At what pressure does the change in volume per atom of Co3IrSi3Ge (R3) come to −3.083 %, within 0.200 %? To find out, calculations were run with PBE in GPAW. Calculations are available only at the settings 2.5, 5, 7.5 and 10 GPa.

A first calculation at 2.5 GPa gives a value of −1.138 %.

First run: extreme setting, value too high. Only the settings on one side remain, so 5 GPa comes next. Result: −2.204 %.

The last two results, joined by a straight line, point to about 7.1 GPa. Since the nearest available setting is 7.5 GPa, the next run is made there. It gives −3.203 %.

The result falls within the tolerance, which ends the search after three runs.